We want to know at which strain along [001] under uniaxial stress the mean nearest-neighbour distance of CoNi2Pd3 (C2/m) reaches 2.50 Å, within 0.01 Å. We answer this with LDA calculations in VASP. Runs are available at -4.5, -3, -1.5 and 0 % and at no other settings.

Starting at 0 %, we get a result of 2.55 Å.

The value obtained so far is too high. Since stretching a crystal usually moves its atoms apart, the next run uses -3 %, which gives 2.52 Å.

Fitting a straight line through the last two runs, we expect the target near -5.0 %. The closest setting available is -4.5 %, and there the result is 2.50 Å.

That is within the tolerance, and the search stops here, after three runs in total.